## Finding the strain along [0001] under uniaxial stress that gives Be (hcp) a chosen Drude plasma energy

The goal is to find the strain along [0001] under uniaxial stress that gives Be (hcp) a Drude plasma energy of 6.3 eV, within 0.1 eV. Calculations with r2SCAN in the unnamed code are used for this. The set of possible settings is -2.4, -1.2, 0, +1.2 and +2.4 %, and no others can be run.

The first run, at 0 %, gives 5.9 eV. This value is too low. One run does not show which way to go. So a second run is made at +1.2 %. It gives 5.7 eV. A linear estimate from the last two runs puts the target near -2.4 %. The closest setting I can use is -2.4 %. The result there is 6.3 eV. This result is within the tolerance of the target. The search ends here.